## Search over thickness of a hydrogen-capped film with (10-10) faces for a chosen electron affinity of Ge3Sn (P-3m1)

The electron affinity of Ge3Sn (P-3m1) depends on the thickness of a hydrogen-capped film with (10-10) faces, and r2SCAN runs in the unnamed code are used to find where it reaches 3.87 eV, within 0.02 eV. Runs are available only at the following settings: 3.6, 7.2, 10.8 and 14.4 Å.

At 7.2 Å, the first run yields 3.70 eV. The value is below the target, and the direction is not yet known. A second run is made at 3.6 Å, giving 3.48 eV. The last step went the wrong way. The next run is at 10.8 Å, on the other side, and gives 3.88 eV. That lies within the tolerance, which ends the search.